The aim is to find, among 15 crystals of space group F-43m, a crystal with a band gap of 5.7 eV, accepted within 0.2 eV. Each candidate is calculated separately with PBE+rVV10L, using VASP 6.6.1. The mean atomic mass of each candidate is already known and is listed below.

\begin{tabular}{lr}
\hline
candidate & mean atomic mass (u) \\
\hline
LiLu4InS8 & 77.01 \\
ZrVMnOs & 96.83 \\
SiGeO4 & 27.45 \\
TiCoNiRu & 66.64 \\
Si5GeN8 & 23.22 \\
SnSiO4 & 35.13 \\
HfSiO4 & 45.10 \\
SiCO4 & 17.35 \\
TaCoNiRu & 99.91 \\
HfVMnOs & 118.65 \\
HfCoNiRu & 99.30 \\
CoNiCuRu & 70.56 \\
TiSiO4 & 23.32 \\
Si5PbN8 & 32.83 \\
LiLu4AlS8 & 70.73 \\
\hline
\end{tabular}

Previous results for crystals of space group F-43m point to a common trend, in which candidates with a higher mean atomic mass mostly have a smaller band gap. This trend is used to pick the next candidate.

The search begins with SiGeO4, which gives 3.8 eV.

Since the value is too low, a candidate with a lower mean atomic mass is chosen next. This is SiCO4, whose mean atomic mass is 17.35 u, and its result is 5.6 eV.

This crystal is the one that was looked for, so the search ends here.